For GaP (wurtzite), the task is to tune the strain along [11-20] under uniaxial stress until the minimum direct gap is 2.177 eV, within 0.002 eV. Each setting is calculated with G0W0@PBE in VASP. The crystal structures were relaxed beforehand with PBEsol, a different method from the one used for these values. The calculations can be done at -1, -0.5, 0, +0.5 and +1 % and at no other settings.

The search begins at 0 %, with a result of 2.161 eV. That is too low, and one run does not tell us which way to go, so we made a second run at +1 %. It gives 2.048 eV.

The last step went the wrong way, so the next run is at -1 %, on the other side. It gives 2.176 eV. That result falls inside the tolerance, and the search ends after three runs.